Adjusting pressure to reach a target lattice parameter a for Cd2Bi (P6_3/mmc)

At which pressure does the lattice parameter a of Cd2Bi (P6_3/mmc) reach 5.3114 Å, within 0.0200 Å? I answer this with PBE calculations in the unnamed code. Calculations can be run at 0, 1.5, 3 and 6 GPa, but not at values in between or beyond these.

At 0 GPa, the first calculation yields 5.4972 Å.

So far the result has been too high. Pressure usually shortens the lattice parameters, which is why I chose 1.5 GPa for the next run. The result was 5.4256 Å.

The straight line through the last two results crosses the target at about 3.9 GPa. At the nearest setting, 3 GPa, I get 5.3669 Å.

Moving the same way again, I run at 6 GPa, since the last step did not go far enough. The result is 5.2728 Å.

Neither 3 GPa nor 6 GPa is close enough, although the target of 5.3114 Å lies between their results and no setting sits between them. The better of the two is 6 GPa at 5.2728 Å. Drawing a straight line between the two results, I estimate about 4.8 GPa.